Controlling the strain normal to the plane of TaNbP2 (Imm2) with the biaxial strain in the (010) plane

Runs with r2SCAN in VASP were used to locate the biaxial strain in the (010) plane at which the strain normal to the plane of TaNbP2 (Imm2) equals 2.20 % to within 0.20 %. The set of possible settings is fixed: -2.4, -1.2, +1.2 and +2.4 %.

Starting at +1.2 %, the result is -0.94 %. So far the value is too low. The next setting follows from the fact that a crystal that is stretched in a plane usually gets thinner across it, which points to -1.2 %. Its result is 1.01 %.

The straight line through the two most recent points crosses the target at about -2.7 %. Running at -2.4 %, the nearest option, gives 2.08 %. That is within the tolerance, so the search stops here.